At which strain along [0001] under uniaxial stress does the transverse strain of NbSiC2 (P3m1) reach 0.473 %, within 0.070 %? Calculations with PET-MAD-S 1.6 in UPET answer this. Settings other than -2.4, -1.2, +1.2 and +2.4 % are not available.

Starting at −2.4 % gives 0.651 %. The value so far is too high. Since a crystal that is stretched in one direction usually shrinks across it, the next setting is −1.2 %, which gives 0.326 %. The search ends without a match. Settings −2.4 % and −1.2 % are neighbours whose results bracket 0.473 %, yet both fall outside the tolerance. Closest is −1.2 %, at 0.326 %, and a straight line between the two results meets the target near −1.7 %.